Among 13 silicon-doped crystals, one is sought whose substitution energy lies within 0.10 eV of 1.23 eV. The substitution energy is obtained candidate by candidate from PET-OMat-S calculations in UPET 0.3.1.

Earlier calculations give the change in volume per atom of every candidate, as set out in the following table.

| candidate | crystal structure | defect | change in volume (%) |
|---|---|---|---|
| Ga2O3 | R-3c | Si-doped, cell of 40 atoms | −1.3 |
| Al2Ga5As6P | R3m | Si-doped, cell of 42 atoms | −0.1 |
| V3Al | Pm-3n | Si-doped, cell of 32 atoms | −0.8 |
| Ga3AlN4 | P-43m | Si-doped, cell of 32 atoms | −0.9 |
| ZnCu2GeS4 | I-4 | Si-doped, cell of 32 atoms | −0.9 |
| AlGaAsN | R3m | Si-doped, cell of 28 atoms | 0.0 |
| AlPt | P2_13 | Si-doped, cell of 32 atoms | −0.1 |
| Ga2Pt | antifluorite | Si-doped, cell of 24 atoms | −0.7 |
| TaAs | I4_1md | Si-doped, cell of 36 atoms | −0.2 |
| AlSb | wurtzite | Si-doped, cell of 36 atoms | −0.4 |
| AlAuO2 | P6_3/mmc | Si-doped, cell of 32 atoms | −0.1 |
| BN | Cmc2_1 | Si-doped, +1% biaxial strain in the (11-20) plane, cell of 32 atoms | 2.5 |
| Ga3SbAsP | P3m1 | Si-doped, cell of 24 atoms | 0.0 |

The choice is guided by earlier results for silicon-doped crystals, in which a larger change in volume per atom is mostly accompanied by a higher substitution energy. The first calculation, for Si-doped Ga2Pt, yields 0.11 eV. The result falls short of the target. The next candidate is therefore Si-doped AlSb, whose change in volume per atom is larger at −0.4 %, and it yields 1.11 eV. From the last two results, a linear estimate suggests a change in volume per atom of about −0.4 %. The remaining candidate nearest to this is Si-doped TaAs (−0.2 %), giving 0.58 eV. The result for Si-doped TaAs moved away from the target, against the rule of thumb, so the change in volume per atom evidently does not decide the matter alone. With the result below the target, Si-doped Ga3SbAsP follows, having a change in volume per atom of 0.0 %, which is larger. Its result is 1.16 eV. As the value meets the target of 1.23 eV within the tolerance, the search ends with this crystal.